The task is to find the pressure at which YSc2Al2GaN6 (C2) has a volume per atom of 10.708 Å³, to within 0.020 Å³. Each run uses PBE in VASP. Runs can only be done at 0, 2, 4 and 6 GPa. Nothing in between is available.

We start at 0 GPa and obtain 10.946 Å³. We know that pressure lowers the volume per atom. With the value so far too high, the next setting to try is 2 GPa. It gives 10.813 Å³. From a linear estimate through the last two points, the target lies near 3.6 GPa. The closest available setting, 4 GPa, yields 10.695 Å³. That is close enough to the target of 10.708 Å³, so the search stops here after three runs.